We look for the strain along [001] under uniaxial stress that brings the volume per atom of Zn2PbBi (Pm) to 23.24 Å³, to within 0.01 Å³, calculating with PBEsol in SIESTA. Calculations were possible only at -1.6, -0.8, 0, +0.8 and +1.6 %.

The first run, at 0 %, gives 23.13 Å³. The value so far is too low. Since stretching a crystal usually gives it more volume, the next setting should lie on the side that corrects this, so we try +1.6 %, which gives 23.23 Å³. That is close enough to the target of 23.24 Å³, and the search stops after two runs.